For NaW7 (P-4m2), we vary the biaxial strain in the (110) plane and calculate the volume per atom with PET-OMAD-S in UPET 0.3.1 until it meets 15.5 Å³, within 0.1 Å³. Only the settings -3, -1.5, 0, +1.5 and +3 % are available for runs.

We start at 0 % and obtain 16.0 Å³. The value so far is too high. Since stretching a crystal usually gives it more volume, the search moves to −3 %, which gives 15.5 Å³. This lies within the tolerance of the target, so the search ends here.